To find which of 12 crystals of space group P3m1 that contain oxygen reaches a minimum direct gap of 6.72 eV within 0.20 eV, the minimum direct gap is calculated for one candidate after another with HSE06@PBE in GPAW. Geometries were taken from a prior relaxation with LDA. The mean atomic mass of each candidate is already known and is listed below.

<table>
<tr><th>candidate</th><th>mean atomic mass (u)</th></tr>
<tr><td>Si3GeO8</td><td>23.74</td></tr>
<tr><td>Hf3SnO8</td><td>65.18</td></tr>
<tr><td>YAlO3</td><td>32.78</td></tr>
<tr><td>Mg3ZnO4</td><td>25.29</td></tr>
<tr><td>CaZrO3</td><td>35.86</td></tr>
<tr><td>MgCd3O4</td><td>53.19</td></tr>
<tr><td>Si3SnO8</td><td>27.58</td></tr>
<tr><td>MgZn3O4</td><td>35.56</td></tr>
<tr><td>MgZn5O6</td><td>37.27</td></tr>
<tr><td>MgZn2O3</td><td>33.84</td></tr>
<tr><td>HfSi3O8</td><td>32.56</td></tr>
<tr><td>MgZn2CdO4</td><td>41.43</td></tr>
</table>

In earlier results for crystals of space group P3m1 that contain oxygen, the minimum direct gap is mostly smaller when the mean atomic mass is higher. This is used to choose the next candidate.

Run 1 is Si3SnO8. Its minimum direct gap is 5.23 eV. To bring the value up, Si3GeO8 is taken next, with a lower mean atomic mass of 23.74 u. It gives 6.76 eV. This is the crystal sought, and the search ends.